**Picking one of the crystals that contain germanium by its effective electron mass**

The search covers 14 crystals that contain germanium, looking for an effective electron mass of 1.25 mₑ within 0.04 mₑ. I calculated the effective electron mass for one candidate at a time, with TASK in GPAW 26.7.0. Before these calculations, the structures were relaxed with r2SCAN, which is a different method from the one used for the values here. The table below lists the minimum direct gap for each candidate, as known from earlier calculations.

| candidate | minimum direct gap (eV) |
|---|---|
| MgGeN2 (R-3m) | 4.4 |
| CsGeCl3 (cubic perovskite) | 1.4 |
| Ga2CdGeAs4 (I-42m) | 0.9 |
| Sc2GeTe2Se2 (I-4m2) | 1.3 |
| Mg2SiGeN4 (I-4) | 5.0 |
| Ge4Sn3Te6Se (Cm) | 0.6 |
| SiGe3O8 (Cmmm) | 3.9 |
| GeSnC2 (Cm) | 2.6 |
| CsGeI3 (cubic perovskite) | 0.7 |
| Mg2GeSnO6 (R3) | 4.3 |
| MgHfCdGeO6 (R3) | 4.7 |
| TiGeSn2O8 (Cmm2) | 3.0 |
| Cd2SiGeN4 (I-4) | 2.6 |
| ZrGeO4 (P4/nbm) | 4.9 |

Among crystals that contain germanium, a larger minimum direct gap has mostly gone with a larger effective electron mass in earlier results. I used that to guide the choice.

The search begins with SiGe3O8. Its effective electron mass is 0.34 mₑ. That is too low, so the next candidate should have a larger minimum direct gap: ZrGeO4, with a minimum direct gap of 4.9 eV. It gives 1.22 mₑ. This is close enough to the target of 1.25 mₑ, so the search ends here, after two runs.